Which of 8 crystals that contain copper has a basal-plane Drude plasma energy of 2.68 eV, within 0.10 eV? This is found by calculations with PBEsol in Quantum ESPRESSO, one candidate at a time. For each candidate, Fermi velocity has already been calculated. The results are given in the table.

```
candidate  structure  mean Fermi velocity (×10⁵ m/s)
NiCu3           R-3m                             5.4
CuPt2      CdI2 type                             4.6
Nb2CuRu       P4/mmm                             3.3
AlCuAg2        I-4m2                            10.0
GaNiCu          P3m1                             4.8
NbCo2Cu       P4/mmm                             1.7
CuIr         WC type                             3.0
CuPt         WC type                             7.3
```

Earlier results for crystals that contain copper show that those with a higher Fermi velocity mostly have a higher basal-plane Drude plasma energy. This is used to guide the choice.

1. First, Nb2CuRu is calculated. The result is 5.55 eV.
2. The result is too high. A lower Fermi velocity is therefore sought. NbCo2Cu is chosen (1.7 ×10⁵ m/s), and it gives 2.68 eV.

This crystal is accordingly the one looked for, and no further crystals are examined.